The aim is to find the share of Ge replaced by Al at which the lattice parameter c of Ge3C (Cm) reaches 10.5168 Å, within 0.0200 Å. This is determined by calculations with r2SCAN in the unnamed plane-wave code. Calculations are available only at the following settings: 0, 3.7, 5.56 and 11.11 %.

The first run, at 5.56 %, gives 10.5646 Å. This is above the target, and a single run does not show which way to go, so a second run is made at 3.7 %. It gives 10.5141 Å. This lies within the tolerance of the target value, and the search ends here.